We want the pressure at which Mg2SiSnN4 (C2) has a lattice parameter a of 9.8419 Å, within 0.0100 Å. To find it, runs are made with r2SCAN in VASP. The choice of settings is limited to 0, 4, 8, 12 and 16 GPa, and no further values can be calculated.

A first calculation at 0 GPa yields 10.0636 Å. The current value is too high. It is known that pressure usually shortens the lattice parameters, so the appropriate next step is 8 GPa, for which the value is 9.9126 Å. Drawing a straight line through the last two results, we expect the target at about 11.7 GPa. The nearest setting we can use is 12 GPa. It gives 9.8468 Å. The value lies inside the tolerance, so the search finishes with three runs.